### Finding the strain along [0001] under uniaxial stress that gives BN (wurtzite) a chosen mean nearest-neighbour distance

Problem: find the strain along [0001] under uniaxial stress for which the calculated mean nearest-neighbour distance of BN (wurtzite) lies within 0.0001 Å of 1.5620 Å. Method: r2SCAN, in the unnamed plane-wave code. Only the following settings are available for runs: -3, -1.5, 0, +1.5 and +3 %.

The run at +3 % comes first and gives 1.5622 Å. Here stretching a crystal usually moves its atoms apart. With the value so far too high, that places the next run at +1.5 %, and the result there is 1.5619 Å. We have reached the target of 1.5620 Å within the tolerance, which ends the search.